The aim is a crystal among 14 crystals of space group Cmc2_1 whose transverse speed of sound is 5.5 km/s, within 0.1 km/s. The transverse speed of sound is obtained with PET-MAD-S 1.6 in UPET 0.3.1 for one candidate after another. The table lists the known mean atomic mass of every candidate.

\begin{tabular}{lr}
\hline
candidate & mean atomic mass (u) \\
\hline
Li2La2Si2Ge & 60.1 \\
SrZnF4 & 38.2 \\
Si2Ge3Sn & 65.5 \\
Si3Ge2C & 40.3 \\
Ga2BP3 & 40.5 \\
WAs2 & 111.2 \\
In3As2P & 87.5 \\
In2BN3 & 47.1 \\
Ba2SnAs2 & 108.6 \\
InB2N3 & 29.7 \\
ZrWMoN3 & 68.8 \\
Ba2YScSe5 & 89.3 \\
GeSn3C2 & 75.5 \\
Mg3Se2S & 43.8 \\
\hline
\end{tabular}

For crystals of space group Cmc2_1, earlier results link the mean atomic mass to the transverse speed of sound: where the mean atomic mass is higher, the transverse speed of sound is mostly lower. The choice of candidates follows this. A first calculation for Li2La2Si2Ge yields 2.9 km/s. With the value too low, the next candidate is InB2N3, with a lower mean atomic mass (29.7 u). It yields 5.5 km/s. This is the crystal that was looked for, and the search ends.